Which of the crystals of space group I4/mmm has the wanted formation energy

A formation energy of -2.82 eV/atom, to within 0.10 eV/atom, is wanted from among 13 crystals of space group I4/mmm. The formation energy is worked out in VASP with LDA, one crystal at a time. The candidates, with their known mean atomic mass:

```
candidate      mean atomic mass (u)
TaCr2W2                       130.5
Ti2NbN3                        38.4
InNiSn                         97.4
SrAg2Sn2                      108.2
TiO2                           26.6
Cu4WO4                         55.8
Mo4N3                          60.8
Au4WO4                        115.1
Sr2CuO4                        43.3
WAs2                          111.2
SrCaNb4Sn2O12                  46.4
Ag4WO4                         75.5
Sn3PbTe2Se2                   122.1
```

Earlier results for crystals of space group I4/mmm show that those with a higher mean atomic mass mostly have a higher formation energy. This guides the choice here, though the rule is drawn from crystals of space group I4/mmm only.

The first candidate is TiO2, with a formation energy of -3.41 eV/atom.

That is too low, so next comes a crystal with a higher mean atomic mass: SrCaNb4Sn2O12, at 46.4 u. It gives -2.76 eV/atom.

This is the crystal that was looked for, so the search ends here.